# Screening crystals that contain indium by longitudinal speed of sound

Task: among 11 crystals that contain indium, find one with a longitudinal speed of sound of 3.5 km/s, within 0.1 km/s. I compute one candidate at a time, using CHGNet 0.3.0 in the chgnet package.

I already have the mean atomic mass for each candidate. It is listed here:

| candidate | structure | mean atomic mass (u) |
|---|---|---|
| GaInN2 | Pmn2_1 | 53.14 |
| AlInP2 | P-4m2 | 50.94 |
| InN | rock salt | 64.41 |
| InAs | zinc blende | 94.87 |
| GdIn3 | Cu3Au type | 125.43 |
| LaIn3 | Cu3Au type | 120.84 |
| In2O3 | R-3c | 55.53 |
| NbVIn2O8 | P2 | 41.79 |
| InAlN2 | Pmn2_1 | 42.45 |
| GaIn3N4 | R3m | 58.78 |
| Y3InN4 | Cmmm | 54.70 |

Earlier results for crystals that contain indium show that those with a higher mean atomic mass mostly have a lower longitudinal speed of sound. I use this to choose candidates.

GaInN2 comes first. It gives 5.5 km/s. Too high. Moving to a higher mean atomic mass, the next choice is InAs (94.87 u), which yields 3.0 km/s. Too low a result was obtained, and the next candidate, InN, was picked for its lower mean atomic mass of 64.41 u. Its result is 4.2 km/s. I made three runs in total and found nothing. Judging by those results and the search rule, the wanted mean atomic mass lies between 64.41 u and 94.87 u. I have no untried candidate there. The closest I got was 3.0 km/s, for InAs.